Screening of crystals of space group Pmm2 for a given minimum direct gap

Which of 14 crystals of space group Pmm2 has a minimum direct gap of 1.232 eV, within 0.100 eV? Candidates are run in turn with HSE06 in VASP. Relaxation of the structures had been done separately with PBEsol.

The known mean atomic mass of each candidate is listed below.

```
candidate    mean atomic mass (u)
HfTi2Pb3O9                  69.32
BaTi2PbO6                   53.63
SrCaHfTiO6                  45.00
MgHgTeSe                   107.87
MgCdTeSe                    85.82
MgZnTeSe                    74.06
Al3GaSb2As2                 68.00
RbYTeO                      79.49
ZrSnPb2O6                   72.03
TaPb2AsO6                   76.63
Ti2SnPb3O9                  65.34
TaVO5                       44.56
CaMgAsBr                    54.80
Ca2ScTaO6                   40.21
```

Earlier results for crystals of space group Pmm2 show that those with a higher mean atomic mass mostly have a smaller minimum direct gap. This guides the choice of candidates.

The first candidate is HfTi2Pb3O9. Its minimum direct gap comes out as 3.580 eV.

Too high. Moving to a higher mean atomic mass, MgCdTeSe (85.82 u) is calculated and yields 2.092 eV.

Above target. The next candidate, MgHgTeSe, has a higher mean atomic mass of 107.87 u and returns 1.240 eV.

The search ends here with this crystal. Total: three runs.